# Tuning the change in volume per atom of LiZnAuSn (F-43m) through the pressure

The aim of this part of the work was to locate the pressure for which the change in volume per atom of LiZnAuSn (F-43m) equals -5.420 % within a tolerance of 0.200 %. The calculations were carried out with optB86b-vdW in VASP. Since runs are possible only at 1.5, 3, 4.5 and 6 GPa, the answer is restricted to these values.

An initial calculation at 3 GPa yields -3.796 %.
With the value above the target and only one run available, we probed the dependence with a calculation at 6 GPa, which gives -6.864 %.
Drawing a straight line through the last two points suggests that the target is reached at roughly 4.6 GPa. At the nearest available setting, 4.5 GPa, the calculation yields -5.408 %.
The result is thus within the tolerance, and the search concluded after three runs in total.

All calculations referred to in the preceding paragraphs are gathered in the table below, listed chronologically.

\begin{tabular}{lr}
\hline
pressure (GPa) & change in volume (\%) \\
\hline
3 & -3.796 \\
6 & -6.864 \\
4.5 & -5.408 \\
\hline
\end{tabular}